We want to find the strain along [0001] under uniaxial stress at which the density of AlGa3Sb4 (R3m) comes to 4.93 g/cm³, to within 0.01 g/cm³, using PET-OMat-S calculations in UPET. We can run the calculation at -2, -1, 0, +1 and +2 %, but not at settings between these values.

The search begins at 0 %, with a result of 4.99 g/cm³.

Our current value was too high. Physics helps here: stretching a crystal usually lowers its density. That fixes the side of the next setting, +2 %, and the run there gave 4.93 g/cm³.

The value is within the tolerance, and we stopped the search at this point, after two runs in total.